Going through crystals with the cubic Laves structure for one with the wanted density of states near the Fermi level

Task: among 12 crystals with the cubic Laves structure, find one with a density of states near the Fermi level of 0.471 states/eV per atom to within 0.040 states/eV per atom. Candidates are calculated one after another with PBE in VASP 6.6.1. Earlier calculations give the volume per atom for all candidates, collected in this table.

| candidate | volume per atom (Å³) |
|---|---|
| YPt2 | 18.9 |
| InPt2 | 18.5 |
| CaNi2 | 15.6 |
| ScAu2 | 19.8 |
| Ru2Mo | 15.0 |
| Li2Pb | 21.2 |
| ZrFe2 | 14.5 |
| Ga2Pb | 23.5 |
| ZrNi2 | 14.1 |
| CaPt2 | 19.1 |
| CaPd2 | 19.3 |
| NbRu2 | 15.6 |

In earlier results for crystals with the cubic Laves structure, those with a larger volume per atom mostly showed a lower density of states near the Fermi level. So we lean on the volume per atom when choosing.

First candidate: CaNi2, with a density of states near the Fermi level of 0.923 states/eV per atom. Too high, so we chose CaPd2, with a larger volume per atom of 19.3 Å³. It gives 0.573 states/eV per atom. Linear estimate: a volume per atom of about 20.4 Å³. The nearest remaining candidate is ScAu2 at 19.8 Å³, which gives 1.482 states/eV per atom. That went the wrong way for ScAu2. Volume per atom clearly isn't the whole story, but the search goes on. Since the value exceeds the target, the next candidate is Ga2Pb, whose volume per atom is larger at 23.5 Å³. Its result is 0.444 states/eV per atom. So this crystal is the one the search was after. Done after four runs.